**Finding the biaxial strain in the (001) plane that gives SiGe3Sn2N8 (Pm) a chosen volume per atom**

Here we look for the biaxial strain in the (001) plane at which the volume per atom of SiGe3Sn2N8 (Pm) equals 13.43 Å³, within 0.03 Å³, based on PBE calculations in VASP 6.6.1. Runs are available only at the following settings: -1, 0, +1 and +2 %.

The search starts at 0 %, which gives 13.61 Å³. The value so far is too high. Since stretching a crystal usually gives it more volume, the next setting to try is -1 %, and it gives 13.43 Å³. This is close enough to 13.43 Å³, so no further runs are needed.